Which of 11 point defects in crystals that contain zinc has a substitution energy of -2.97 eV, within 0.10 eV? Candidates are calculated one at a time with SevenNet-l3i5+D3(BJ) in SevenNet.

Earlier calculations give the change in volume per atom of each candidate:

| candidate | crystal structure | defect | change in volume (%) |
|---|---|---|---|
| Zn4GeSnO8 | F-43m | Bi-doped, cell of 28 atoms | 6.83 |
| MgZnGe2O6 | R3 | F-doped, cell of 40 atoms | 1.57 |
| ZnCl2 | P4_2/nmc | Sb-doped, cell of 24 atoms | 4.36 |
| Cs4ZnCl6 | Im-3m | S-doped, cell of 33 atoms | -0.14 |
| MgZnO2 | R-3m | F-doped, cell of 32 atoms | 2.16 |
| ZnSe2 | Pa-3 | As-doped, cell of 24 atoms | -0.45 |
| MgZn3O4 | I-42m | Al-doped, cell of 32 atoms | -0.80 |
| ZnSn3O4 | Pmm2 | F-doped, cell of 32 atoms | 0.15 |
| ZnGa2S4 | P-42m | As-doped, cell of 28 atoms | 0.60 |
| Cu2ZnSnS4 | I-42m | Hg-doped, cell of 32 atoms | 2.96 |
| ZnCdSeS | R3m | Al-doped, cell of 32 atoms | 0.58 |

For point defects in crystals that contain zinc, the substitution energy is mostly higher where the change in volume per atom is larger, according to earlier results. The next candidate is chosen on this basis. First, S-doped Cs4ZnCl6 is calculated. Its substitution energy is 2.72 eV. Too high. A candidate with a smaller change in volume per atom is next, Al-doped MgZn3O4 (-0.80 %), which gives -3.01 eV. This crystal is the match, found after two runs.